**Searching among crystals of four elements for a target effective electron mass**

Which of 12 crystals of four elements has an effective electron mass of 0.336 mₑ, to within 0.040 mₑ? We calculate the effective electron mass with mBJ in VASP 6.6.1, one candidate at a time. Note for reference: the atomic positions and cells were relaxed with r2SCAN before these calculations were run.

For reference, the table below lists the band gap of every candidate, taken from earlier calculations.

```
candidate,band gap (eV)
SrAl2PbO6 (R32),0.6
Al8Sb3As2P3 (Pm),1.3
SrCa2Ti3O9 (Amm2),3.0
Al2SnPbO6 (R3),2.3
BaHf2PbO6 (Amm2),4.9
Zr2HfTiO8 (Cmm2),3.5
GePbH2O4 (I-42d),5.3
Lu4Cu4Se7S (Imm2),1.9
Sr2SnPbO6 (Fm-3m),1.1
La2Y2Al2O9 (P3m1),3.3
Sc3Al3B2N8 (Pm),3.0
Ba4Zr5PbO15 (P4/mmm),4.2
```

In earlier results for crystals of four elements, candidates with a larger band gap have mostly had a larger effective electron mass, which points the search in a useful direction.

The first candidate is Sc3Al3B2N8, with an effective electron mass of 0.493 mₑ. To bring the value down, we pick Al2SnPbO6, whose band gap of 2.3 eV is smaller. This yields 0.666 mₑ. This is a step in the wrong direction: Al2SnPbO6 departs from the target despite the rule of thumb. So the band gap does not decide everything, and we carry on. To bring the value down, we pick Sr2SnPbO6, whose band gap of 1.1 eV is smaller. This yields 0.168 mₑ. Fitting a straight line to the last two results gives a band gap of about 1.5 eV for the target. The best match left is Al8Sb3As2P3, with 1.3 eV, and it gives 0.334 mₑ. So this crystal is the answer, matching 0.336 mₑ closely enough.